At which thickness of a film with (110) faces does the minimum direct gap of HgTe (zinc blende) reach 1.2 eV, within 0.1 eV? This is determined by calculations with PBE in VASP. Calculations can be carried out at 4.7, 7, 9.4 and 11.7 Å and at no other settings.

At 11.7 Å, 0.3 eV is obtained. 9.4 Å was chosen next, because the first run, made at one end of the range, had given a value that was too low and left settings on only one side. It gave 0.6 eV. Since the last step fell short, the setting is moved on to 7 Å, which gives 0.7 eV. Right direction, too short a step. A run further on, at 4.7 Å, gives 1.2 eV. The value is within the tolerance, and the search was stopped here, after four runs.